Tuning the in-plane stress of In2S3 (R-3m) by biaxial strain in the (0001) plane

To find out which biaxial strain in the (0001) plane brought the in-plane stress of In2S3 (R-3m) to 1.52 GPa (within 0.20 GPa), I did a series of calculations in UPET 0.3.1 with PET-OMat-S+D3(BJ). Only the settings -1.5, -0.75, +0.75 and +1.5 % were available for runs, so I could not check anything in between.

I started at +0.75 %, which gave 0.99 GPa. The result so far was too low, and more stretching needs more tensile stress. That pointed to +1.5 % as the next setting, which gave 1.94 GPa. The target of 1.52 GPa could not be reached with the available settings. It sat between the results for the adjacent settings +0.75 % and +1.5 %, neither of which was within the tolerance. +1.5 % was the closer one, at 1.94 GPa, and linear interpolation suggested about +1.17 %.